Calculations with VASP 6.6.1 at the PBEsol level are employed to determine the biaxial strain in the (001) plane at which the minimum direct gap of Na2Se (antifluorite) equals 1.895 eV within 0.008 eV. In practice this question can only be addressed at 0, +1, +2 and +3 %, since these are the only settings at which runs are possible.

A calculation at 0 % provides the starting value of 2.007 eV. A value that is too high at the very end of the range leaves only the settings on one side to be tried, and the search accordingly moved to +2 %, where the result was 1.894 eV. This lies within the tolerance, and the search ended there. An interpolation between the runs places the exact value of 1.895 eV at about +1.98 %.